### Search for the share of Ge replaced by Si at which Pd2Ge (P-62m) reaches a given density

Goal: a density of 9.8 g/cm³ for Pd2Ge (P-62m), within 0.1 g/cm³, by varying the share of Ge replaced by Si. All runs use PET-OMat-S in UPET. Calculations can be run at 0, 33.3, 66.7 and 100 % and at no other settings.

A first run at 66.7 % yields 9.6 g/cm³. This is too low, and one run does not show which way to go, so a second run is made at 100 %. It gives 9.3 g/cm³. From a straight line through the last two results, the target lies near 44 %. At 33.3 %, the closest available setting, the result is 9.9 g/cm³. With this result inside the tolerance, the search for 9.8 g/cm³ is complete.